## Search over biaxial strain in the (100) plane for a prescribed density of Al2GaBN4 (I-42m)

We sought the biaxial strain in the (100) plane at which the density of Al2GaBN4 (I-42m) reaches 4.16 g/cm³, within 0.01 g/cm³, using PBEsol calculations in VASP. Runs are available at -0.8, 0, +0.8 and +1.6 % and at no other settings.

The first run, at 0 %, gives 4.23 g/cm³. Because stretching a crystal usually lowers its density, a result that is too high points towards +1.6 %. The calculation at that setting gives 4.16 g/cm³. With the target of 4.16 g/cm³ now matched within the tolerance, the search ends after two runs.